We set out to find which of 12 crystals that contain tantalum has a minimum direct gap of 0.741 eV, within 0.100 eV, calculating the minimum direct gap with PBEsol in VASP 6.6.1 for one candidate at a time. For each of the candidates, the formation energy is available from previous calculations, as shown below.

```
candidate          formation energy (eV/atom)
LiTa2AuO6 (R3)                        −2.2473
TaNbO5 (Pmn2_1)                       −2.8299
LiTa2CuO6 (R32)                       −2.4311
LaLuTa2O8 (C2)                        −3.3028
NaLiTaNbS6 (R3)                       −0.9444
TaCoSn2O6 (Fm-3m)                     −1.6711
Ba2LaTaO6 (Fm-3m)                     −3.1781
KLiTa2O6 (C2)                         −2.6959
Ta2NbAsO10 (Cm)                       −2.4002
La2TaAsO8 (Cm)                        −2.8149
YScTa2O8 (Cm)                         −3.2207
TaBiO4 (I4_1/a)                       −2.2635
```

Earlier results for crystals that contain tantalum show that those with a higher formation energy mostly have a smaller minimum direct gap, and this was used to guide the choice of candidates.

A first calculation, for TaBiO4, yielded a minimum direct gap of 3.450 eV.

Since the value lay above the target, the next candidate was TaCoSn2O6, which has a higher formation energy of −1.6711 eV/atom, and its calculation returned 0.719 eV.

This is the crystal that was sought, so the search ended here after two runs.